Among 8 crystals of space group Fmmm, the aim is a density of states near the Fermi level of 0.47 states/eV per atom within 0.02 states/eV per atom. Candidates are calculated one after another with r2SCAN in GPAW 26.7.0. The table below lists the volume per atom of each candidate, taken from earlier calculations.

| candidate | volume per atom (Å³) |
|---|---|
| GeSn | 23.3 |
| Al2TeS | 25.7 |
| ScNbSi | 17.6 |
| FeCoB | 8.9 |
| Sc2PCl | 20.3 |
| Ti4Si3Ge | 14.8 |
| FePtB | 11.1 |
| Pb2TeS | 29.0 |

Since earlier results for crystals of space group Fmmm show a lower density of states near the Fermi level mostly where the volume per atom is larger, the candidates are chosen with this in mind.

First comes Ti4Si3Ge, whose density of states near the Fermi level comes out as 0.56 states/eV per atom. With the value above the target, ScNbSi is tried next for its larger volume per atom of 17.6 Å³. The result is 0.47 states/eV per atom. The target of 0.47 states/eV per atom is met within the tolerance by this crystal, and no further candidates are needed.